# Finding a crystal with a given band gap among crystals of four elements

Here we search 10 crystals of four elements for one whose band gap comes to 6.1 eV within 0.1 eV. Calculations with r2SCAN in VASP are run for one candidate at a time. The structures themselves come from an earlier relaxation with PBEsol, not from the method used for the properties.

The mean atomic mass is already known for every candidate and is listed in the table below.

```
candidate,structure,mean atomic mass (u)
Ca2NbFeO6,P4/mmm,32.5
ZnCu2GeTe4,I-42m,96.9
RuSnPb2O6,C2/m,73.0
Sc2Si3N4O3,P-42_1m,23.2
La2AlGaNi8,P-6m2,70.3
Li3Al2GaO6,C2/m,20.0
BaZr2SnO6,P4/mmm,53.4
Y2Sc4GaN7,I4mm,37.5
Mg2Hg2SeS3,P3m1,78.1
SrZr2PbO6,P4/mmm,57.3
```

Our choice was guided by earlier results for crystals of four elements, which show that those with a higher mean atomic mass mostly have a smaller band gap. The first candidate is SrZr2PbO6, and its band gap comes out as 3.5 eV. This is too low, so we next take a crystal with a lower mean atomic mass: Sc2Si3N4O3, whose mean atomic mass is 23.2 u. It gives 2.8 eV. The result for Sc2Si3N4O3 does not fit the rule of thumb, since it lies further from the target than before. More than the mean atomic mass must play a part, so we keep searching. We need to bring the value up, so the next crystal should have a lower mean atomic mass. We pick Li3Al2GaO6 (20.0 u) and get 6.0 eV. So this is the crystal that was sought, and the search ends at this point.